The aim of this part of the work was to locate the biaxial strain in its plane for which the effective hole mass of WTeSe (single layer) equals 0.520 mₑ within a tolerance of 0.006 mₑ. The calculations were carried out with WC in FLEUR MaX-R8.1. The crystal structures used in these calculations had been relaxed beforehand with PBEsol. Since runs are possible only at -2, -1, 0, +1 and +2 %, the answer is restricted to these values.

At 0 %, the initial run gives 0.546 mₑ. Being too high, this result called for a second run to establish the direction of change. At +1 %, we obtain 0.518 mₑ. This is close enough to the target of 0.520 mₑ to fall within the tolerance, which ended the search.